This search covers 11 crystals of space group Imm2. The target is an effective hole mass of 0.492 mₑ, within 0.020 mₑ. We run r2SCAN in VASP for one candidate at a time.

Here is the band gap for each candidate, taken from earlier calculations.

\begin{tabular}{lr}
\hline
candidate & band gap (eV) \\
\hline
Al4Ag3AuO8 & 1.16 \\
ZnCd2SeS2 & 1.58 \\
LaScAl2O6 & 4.16 \\
B3As2P & 1.32 \\
LaSc3S6 & 1.38 \\
MgCd2SeS2 & 2.06 \\
ZnCdHgTe3 & 0.64 \\
Cd3Te2Se & 0.98 \\
AlB2Sb3 & 0.41 \\
Al4GaSb5 & 1.25 \\
AlIn4As4P & 0.57 \\
\hline
\end{tabular}

Among crystals of space group Imm2, the effective hole mass is mostly larger where the band gap is larger. This is known from earlier results. We choose candidates with it in mind.

Candidate 1 is ZnCd2SeS2. We get an effective hole mass of 0.351 mₑ. The result is too low, so we go to a larger band gap. The next candidate is MgCd2SeS2 (band gap 2.06 eV). We get 0.497 mₑ. MgCd2SeS2 meets the target with 0.497 mₑ. We needed two runs in total.